Search over strain along [0001] under uniaxial stress for a prescribed volume per atom of InFeO3 (R32)

The question is at which strain along [0001] under uniaxial stress the volume per atom of InFeO3 (R32) equals 11.882 Å³, to within 0.010 Å³. It is answered by SevenNet-0 calculations carried out in SevenNet 0.13.0. Runs are available only at the following settings: -1.5, 0, +1.5 and +3 %.

Starting at 0 %, the result is 11.953 Å³. As stretching a crystal usually gives it more volume, a value that is too high indicates on which side to continue. The next run uses −1.5 % and yields 11.877 Å³. This meets the target within the tolerance, which concludes the search. Interpolation between the runs gives exactly 11.882 Å³ at about −1.40 %.